Among 13 crystals that contain aluminium, we look for one with a formation energy of −3.102 eV/atom within 0.050 eV/atom. PBE calculations in GPAW 26.7.0 handle one candidate after the other. Each candidate comes with a known mean atomic mass, listed below.

| candidate | structure | mean atomic mass (u) |
|---|---|---|
| Al3Ni2 | P-3m1 | 39.67 |
| SrAl2Ga2 | I4/mmm | 56.21 |
| AlCoAg2 | Heusler | 75.41 |
| Ti2AlAs | Imm2 | 49.41 |
| AlRh | C2/m | 64.95 |
| Al3In | Pmmm | 48.94 |
| ZnAl3 | Cu3Au type | 36.58 |
| AlIn3Sb4 | Amm2 | 107.31 |
| Y2ScAlO6 | P4/mmm | 34.57 |
| AlIn2BSb4 | P-4m2 | 94.31 |
| AlIn3AsN3 | R3m | 61.05 |
| AlCoAgAs | Pm | 67.18 |
| YAlN2 | P4/mmm | 35.98 |

In earlier results, crystals that contain aluminium whose mean atomic mass is higher mostly show a formation energy that is higher. The choice of candidates relies on this.

The first candidate is Al3Ni2, with a formation energy of −0.615 eV/atom. The result exceeds the target. We pick Y2ScAlO6, with a lower mean atomic mass of 34.57 u, and obtain −3.077 eV/atom. This crystal meets the target, and the search ends.